Here it is shown how the pressure can be found at which the volume per atom of MoSi2 (I4/mmm) equals 13.32 Å³ to within 0.03 Å³. Each run is a calculation with PBE in Quantum ESPRESSO. It should be kept in mind that runs are possible at 0, 4, 8 and 12 GPa and at no other settings.

A value of 12.89 Å³ is found in the first run, which is made at 12 GPa. The result obtained so far is too low. This can be corrected by using the fact that pressure lowers the volume per atom. On that basis 8 GPa is chosen, giving 13.10 Å³. The next setting is found with a straight line through the last two runs, which meets the target at about 3.8 GPa. At 4 GPa, the nearest setting available, a value of 13.33 Å³ is obtained. The target is therefore met within the tolerance, and the search ends here after three runs.